# Determination of the thickness of a film with (110) faces at which ZnO (zinc blende) attains a target band gap

The thickness of a film with (110) faces at which the band gap of ZnO (zinc blende) reaches 1.24 eV, within 0.01 eV, was sought by calculations at the LDA level with CP2K. For this search, computations are limited to the settings 6.4, 8, 9.7 and 11.3 Å.

The first run, at 6.4 Å, gave 1.37 eV.
A value above the target was obtained in the first run, which used a setting at one end of the range. The search is therefore continued on the one remaining side, with 9.7 Å. The result is 1.16 eV.
The runs at 6.4 Å and 9.7 Å lie on either side of the target. Accordingly, 8 Å was tried next, yielding 1.24 eV.
The target of 1.24 eV is thus met within the tolerance, and the search is ended after three runs.